Control of the band gap of WMo3S8 (Pmm2) by the biaxial strain in the (010) plane

Using PBE+D3(BJ) in GPAW, we determine the biaxial strain in the (010) plane at which WMo3S8 (Pmm2) attains a band gap of 0.78 eV, to within 0.01 eV. We compute this quantity only at -1, 0, +1 and +2 %.

A first calculation at 0 % gives 0.76 eV. This lies below the target, and one point cannot show how the value changes, so a second run follows at +2 %. It gives 0.61 eV.

Since the step points in the wrong direction, we reverse and calculate at -1 %, which gives 0.78 eV. The result meets the tolerance, and no further runs are needed.